My aim was to find a crystal among 10 crystals of space group Pm-3m that contain nitrogen with a Young's modulus of 258.7 GPa, allowing a deviation of 9.0 GPa. Each candidate was calculated separately with PBEsol in Quantum ESPRESSO.

I started from earlier calculations of the volume per atom, which I collected for all candidates in this table:

```
candidate  volume per atom (Å³)
Co3PbN                   11.544
Cr3AlN                   10.819
GaCd3N                   18.772
Zr4P3N                   16.516
Fe3PdN                   10.944
Fe3RhN                   10.790
Sr3BiN                   27.637
La3ScN                   26.410
Sr3SbN                   27.003
Sc3InN4                  11.514
```

Among crystals of space group Pm-3m that contain nitrogen, a larger volume per atom mostly goes with a lower Young's modulus, according to earlier results. This helped me decide which candidate to try.

For Cr3AlN, the first candidate, I got a Young's modulus of 310.3 GPa. Since the result was above the target, I moved to a larger volume per atom and tried Zr4P3N (16.516 Å³), which gave 217.1 GPa. Because the result was too low, I looked for a smaller volume per atom and chose Co3PbN at 11.544 Å³. I got 192.1 GPa. For Co3PbN, the value went in the wrong direction, which shows that the volume per atom alone does not decide the result. I kept on with the search. To bring the result up, I went to Fe3PdN, which has a smaller volume per atom (10.944 Å³). Its result was 260.9 GPa. That meets the target of 258.7 GPa within the tolerance, so this is the crystal I wanted, found after four runs.